Na4SiGeO6 (Cm): vary share of O replaced by S until the formation energy is -1.0131 eV/atom (tolerance 0.0400 eV/atom). Calculated with SevenNet-l3i5 using SevenNet. Runs are available only at 0, 16.7, 66.7, 83.3 and 100 %.

First run at 66.7 % gives -1.3407 eV/atom. Low by more than the tolerance. Second point at 0 %: -2.0772 eV/atom. Estimate by straight line: 96 %. Next run at 100 %: -0.9269 eV/atom. Target lies between the results at 66.7 % and 100 %. Next run at 83.3 %: -1.1262 eV/atom. Neither 83.3 % nor 100 % gives a value within tolerance, although the target of -1.0131 eV/atom lies between the two results and no setting exists between them. 100 % is nearer, at -0.9269 eV/atom. Interpolated setting for the target: about 93 %.